# Tuning LiNbO3 (R-3c) to a chosen volume per atom by varying the biaxial strain in the (0001) plane

This search asks which biaxial strain in the (0001) plane gives LiNbO3 (R-3c) a volume per atom of 10.181 Å³, within 0.030 Å³. The calculations are done with PBEsol in VASP. Runs can be done at -4.5, -3, -1.5 and 0 %, but not at any setting in between or beyond.

The search begins at 0 %, with a result of 10.578 Å³. The value we have is too high, and we know that stretching a crystal usually gives it more volume. That points us to −1.5 %. This run gives 10.383 Å³. A straight line through the last two runs reaches the target at about −3.1 %. The nearest available setting is −3 %, which gives 10.197 Å³. That meets the target: at −3 % the result is 10.197 Å³, after three runs in total.